For YCo5 (P6/mmm), the biaxial strain in the (0001) plane giving a volume per atom of 13.441 Å³ (within 0.020 Å³) is determined by a series of PBEsol runs in VASP. Calculations are available for 0, +0.75, +1.5 and +2.25 % only.

At +1.5 %, the first run yields 13.323 Å³.

The result is too low, and stretching a crystal usually gives it more volume. The next setting is therefore +2.25 %, for which 13.434 Å³ is obtained.

The target of 13.441 Å³ is met within the tolerance, and the search is stopped.